Choice of strain along [010] under uniaxial stress for a target uniaxial stress of TiIr2RuO8 (Cmm2)

The uniaxial stress of TiIr2RuO8 (Cmm2) should reach 3.1 GPa, within 0.6 GPa. The strain along [010] under uniaxial stress needed for this is found by PBE calculations in VASP. The available settings are limited to -1.6, -0.8, +0.8 and +1.6 %.

We start at +1.6 % and obtain 5.8 GPa.

The value so far is too high. Since more stretching needs more tensile stress, the next setting is -0.8 %, which gives -3.1 GPa.

Fitting a straight line to the last two runs puts the target near +0.87 %. At +0.8 %, the nearest available setting, the result is 3.0 GPa.

The result is within tolerance, which ends the search after three runs.